The lattice parameter c of Si2GeC2 (R3m) is to be brought to 52.298 Å, within 0.020 Å, by adjusting the pressure. All runs use rev-vdW-DF2 in VASP. Only the settings 0, 0.5, 1 and 1.5 GPa are accessible to the calculations.

Starting at 0 GPa, the value obtained is 52.548 Å.

At this stage the result is too high. It is known that pressure usually shortens the lattice parameters. The search therefore moves to 0.5 GPa, where the value is 52.419 Å.

A straight line through the last two runs reaches the target at about 0.97 GPa. The nearest available setting, 1 GPa, gives 52.304 Å.

With this result inside the tolerance, the search stops.